The aim is to find the strain along [110] under uniaxial stress that brings the uniaxial stress of SrHfO3 (cubic perovskite) to −2.22 GPa, to within 0.40 GPa. Each run is a calculation with optB88-vdW in CP2K. Calculations are available only at -1.6, -0.8, +0.8 and +1.6 %.

At +0.8 %, the first calculation gives 1.92 GPa. So far the value is too high. It is known that more stretching needs more tensile stress, and this points to −1.6 % as the next setting. The calculation there gives −3.93 GPa.

The last two runs, joined by a straight line, point to about −0.90 %. The nearest setting on offer is −0.8 %. It gives −1.95 GPa. This meets the target of −2.22 GPa within the tolerance, which ends the search.